For La2Zr2O7 (Fd-3m), the question was at which strain along [001] under uniaxial stress its mean nearest-neighbour distance would equal 2.1793 Å, within 0.0005 Å. It was answered with r2SCAN calculations run in VASP 6.6.1. The settings open to the runs were limited to 0, +1.5, +3 and +4.5 %.

The starting point was 0 %, where the value came out as 2.1701 Å. The last value was too low. The next setting, +1.5 %, was taken from the side indicated by the fact that stretching a crystal usually moves its atoms apart, and the run gave 2.1731 Å. A linear estimate from the last two runs put the target at about +4.6 %, so the next run was at +4.5 %, the closest setting available. It gave 2.1795 Å. Since this lay within the tolerance, the search was complete.